**Searching tin-doped crystals for a target substitution energy**

Find one of 12 tin-doped crystals whose substitution energy is 1.46 eV, within 0.20 eV. You compute the candidates one after another using PET-MAD-S 1.6 in UPET 0.3.1.

For each candidate we already know the distance to the site's neighbours from previous calculations, as the table shows.

| candidate | crystal structure | defect | mean distance to neighbours (Å) |
|---|---|---|---|
| ZrN | rock salt | Sn-doped, cell of 32 atoms | 2.270 |
| WMoSi3Ge | P4mm | Sn-doped, cell of 24 atoms | 2.743 |
| AlW2Si3 | P4mm | Sn-doped, cell of 24 atoms | 2.748 |
| LaRhGe3 | I4mm | Sn-doped, cell of 25 atoms | 2.688 |
| Al2GaIn3Sb6 | P-4m2 | Sn-doped, cell of 24 atoms | 2.837 |
| AlIn3As2P2 | Cmm2 | Sn-doped, cell of 32 atoms | 2.693 |
| InAlSb2 | P-4m2 | Sn-doped, cell of 32 atoms | 2.711 |
| Al3Ga2 | C2/m | Sn-doped, cell of 40 atoms | 2.962 |
| Y2AgAuO4 | P-6m2 | Sn-doped, cell of 32 atoms | 2.111 |
| Al2Ga4As5N | Pm | Sn-doped, cell of 24 atoms | 2.553 |
| Ti3AlC | Pm-3m | Sn-doped, cell of 35 atoms | 3.002 |
| Ga6In2Sb3As5 | P3m1 | Sn-doped, cell of 48 atoms | 2.699 |

The choice follows a trend from earlier results for tin-doped crystals. Where the distance to the site's neighbours is larger, the substitution energy is mostly lower.

For Sn-doped Ti3AlC, the first candidate, you obtain −0.34 eV.

Too low, so you choose Sn-doped AlW2Si3, whose distance to the site's neighbours is smaller at 2.748 Å. The calculation gives 1.87 eV.

From a linear estimate, the target sits at a distance to the site's neighbours of about 2.795 Å. Sn-doped Al2GaIn3Sb6, with 2.837 Å, is the nearest candidate left and gives 0.62 eV.

The search ends here without a match. The results so far and the rule that guides the search place the distance to the site's neighbours of the wanted crystal between 2.748 Å and 2.837 Å, but none of the untried candidates lies in that range. The closest result is that of Sn-doped AlW2Si3, at 1.87 eV.